Density of Sn4TeSe3 (Cmmm) as a function of biaxial strain in the (010) plane

For Sn4TeSe3 (Cmmm), the density is to be brought to 6.423 g/cm³ within 0.030 g/cm³ by choosing the biaxial strain in the (010) plane. Runs use mBEEF in VASP. No setting other than -2.4, -1.2, 0, +1.2 and +2.4 % can be run.

The first run, at 0 %, gives 6.129 g/cm³. The value so far is too low. Since stretching a crystal usually lowers its density, the next setting is -1.2 %, on the side this points to. It gives 6.269 g/cm³.

On a linear estimate the target lies at about -2.5 %. The nearest setting that can be used is -2.4 %. It gives 6.418 g/cm³. This lies close enough to the target of 6.423 g/cm³, and the search stops after three runs.